I looked for a crystal among 12 crystals of space group P3m1 that contain phosphorus with a minimum direct gap of 1.32 eV, within 0.08 eV, calculating the minimum direct gap for one candidate at a time with G0W0@PBE in VASP 6.6.1. All calculations used structures that had previously been relaxed with PBE. The mean atomic mass of each candidate is already known and is listed in the following table.

```
candidate  mean atomic mass (u)
Mg2PCl                    28.76
Ga2AsP                    61.34
Mg2PI                     51.62
AlGaSbP                   62.36
Mg2PBr                    39.87
B3SbAsP                   43.35
AlBP2                     24.93
GaIn2AsP2                 72.71
GaBPN                     31.38
Al2GaP3                   36.10
Ga3InP4                   55.99
Al4As3P                   45.46
```

To choose among the candidates, I relied on earlier results for crystals of space group P3m1 that contain phosphorus: in these, the minimum direct gap is mostly smaller where the mean atomic mass is higher.

For the first candidate, Mg2PCl, the calculation gives 2.86 eV. To bring the result down, I turned to Ga3InP4, which has a higher mean atomic mass of 55.99 u. Its result is 1.51 eV. From a linear estimate based on the last two results, the target corresponds to a mean atomic mass near 59.82 u. The closest remaining candidate is Ga2AsP, with 61.34 u. Its result is 1.32 eV. The search therefore ends here, with this crystal as the one sought.